Here's the question. At what strain along [0001] under uniaxial stress does the minimum direct gap of Li3Bi (P6_3/mmc) reach 0.74 eV, within 0.01 eV? We answer it with PBE calculations in SIESTA. The choices are -2.4, -1.6, -0.8 and 0 %. Those are the only settings we can run.

First run: −1.6 %. Result: 0.83 eV. That's too high. One run doesn't tell us which way to go. So we try −0.8 % next. It gives 0.78 eV. Put a straight line through those two points. The target sits at roughly −0.16 %. We run 0 %, the nearest setting, and get 0.74 eV. This one is within the tolerance. So we are finished. It took three runs.